Finding the strain along [010] under uniaxial stress for a target static permittivity in ZrGeO4 (Cmmm)

Target: a static permittivity of 24.30 ± 0.20 for ZrGeO4 (Cmmm), by adjusting the strain along [010] under uniaxial stress. Calculations: PBEsol, VASP. Only the settings -1, 0, +1 and +2 % are available for runs.

Starting at -1 %, the result is 23.51. Since the first run already sat at the end of the range and fell short of the target, only settings on one side are left. Next is 0 %: 24.37. This is within the tolerance, so the search ends. The runs suggest, by interpolation, that exactly 24.30 lies at about -0.08 %.